Screening of crystals of space group Pmm2 for a chosen formation energy

Calculations with PBE (CP2K 2026.2) were run on one candidate after the other to find which of 9 crystals of space group Pmm2 has a formation energy of −0.32 eV/atom, with a tolerance of 0.05 eV/atom.

The volume per atom of each candidate, known from earlier calculations, is listed in the following table.

| candidate | volume per atom (Å³) |
|---|---|
| Ta3Al3Ru2 | 15.83 |
| LiScTeS | 22.68 |
| ZrTa3Nb2Sn2 | 19.55 |
| TiAl3 | 16.25 |
| Ba2ScNbO6 | 14.64 |
| Ge7Sn | 25.55 |
| Ta3Nb3Al2 | 17.62 |
| TiV2MoSi8 | 13.80 |
| AlGaPN | 15.56 |

Among crystals of space group Pmm2, a larger volume per atom has mostly gone with a higher formation energy in earlier results, and the choice of candidates follows this trend.

First in line is Ta3Nb3Al2, yielding −0.15 eV/atom.

Too high. A crystal with a smaller volume per atom is chosen, TiAl3 (16.25 Å³), and gives −0.25 eV/atom.

Next, AlGaPN is chosen, since its volume per atom of 15.56 Å³ lies nearest to 15.29 Å³, where a straight line through the last two results meets the target. It gives −0.49 eV/atom.

Since the value is below the target, the next choice is Ta3Al3Ru2, whose volume per atom is larger at 15.83 Å³. The result is −0.33 eV/atom.

The search thus ends with this crystal, which meets the target within the tolerance.